Screening crystals that contain selenium for a target Fermi velocity

To find a Fermi velocity of 4.235 ×10⁵ m/s within 0.040 ×10⁵ m/s among 9 crystals that contain selenium, candidates are calculated one at a time with AM05 in SIESTA. Before the calculations, each structure was relaxed with PBEsol. Known values of mean atomic mass for the candidates are given below.

```
candidate  structure  mean atomic mass (u)
CoSe       NiAs type                    69
MnSe       NiAs type                    67
CdSe       rock salt                    96
Zn2TeSe        P-6m2                    84
NiSe       NiAs type                    69
CuPtSeO          R3m                    88
Fe2TeSe        P-6m2                    80
Mn2TeSe        P-6m2                    79
Ni2TeSe        P-6m2                    81
```

For crystals that contain selenium, earlier results indicate that the Fermi velocity is mostly higher where the mean atomic mass is higher. This guides the choice.

We start with NiSe, whose Fermi velocity comes out as 4.026 ×10⁵ m/s. Too low. The next candidate has a higher mean atomic mass: Mn2TeSe, at 79 u, gives 3.333 ×10⁵ m/s. Mn2TeSe moved away from the target despite the rule of thumb, showing that the mean atomic mass does not decide alone. The search continues. A higher mean atomic mass should raise the result, so CuPtSeO (88 u) is calculated next, giving 4.002 ×10⁵ m/s. A higher mean atomic mass should raise the result, so CdSe (96 u) is calculated next, giving 4.262 ×10⁵ m/s. This result is within tolerance of the target, so this is the crystal sought.